A search among crystals that contain phosphorus for a wanted minimum optical phonon frequency

The task is to find, among 8 crystals that contain phosphorus, one whose minimum optical phonon frequency equals 58.7 cm⁻¹ within 6.0 cm⁻¹. Calculations with PET-OMat-S in UPET 0.3.1 are done one candidate at a time.

Earlier calculations give the bulk modulus for every candidate. The following table lists them.

```
candidate,structure,bulk modulus (GPa)
TaCr2WP4,Amm2,198.00
AlIn2PN2,Pm,97.95
Na6SbPTe8,Amm2,16.93
Al3PN2,I-4m2,139.55
Ca2AgAuP2,P-6m2,68.10
VFeP,half-Heusler,205.39
AlIn2AsP2,P3m1,60.39
LuFe4P12,Im-3,151.56
```

The choice is guided by a trend. For crystals that contain phosphorus, those with a higher bulk modulus mostly show a higher minimum optical phonon frequency.

1. The first candidate is Al3PN2. Its minimum optical phonon frequency comes out as 197.2 cm⁻¹.
2. The value is too high. A lower bulk modulus is called for, so AlIn2AsP2 comes next (60.39 GPa). The result is 44.7 cm⁻¹.
3. A straight line through the two latest results suggests a bulk modulus of about 67.66 GPa. Since Ca2AgAuP2 lies nearest, at 68.10 GPa, it is calculated next. The value is 61.4 cm⁻¹.

The search is complete after three runs. This is the crystal sought.